**Finding the strain along [111] under uniaxial stress at which PbSe (rock salt) reaches a given volume per atom**

We want to find the strain along [111] under uniaxial stress that brings the volume per atom of PbSe (rock salt) to 29.859 Å³, with a tolerance of 0.010 Å³, using PBE calculations in VASP. The setting cannot be varied freely here, because results can be obtained at -3, -2, -1 and 0 % and at no other values.

The first run, at 0 %, gives 30.054 Å³. So far the value is too high. Since stretching a crystal usually gives it more volume, the next setting should lie on the side that corrects this, and we therefore try −1 %, which gives 29.955 Å³. From a linear estimate through the last two runs, the target should lie near −2.0 %. The closest setting on offer is −2 %, which gives 29.857 Å³. The result is within the tolerance of the target, so we stop here, having made three runs.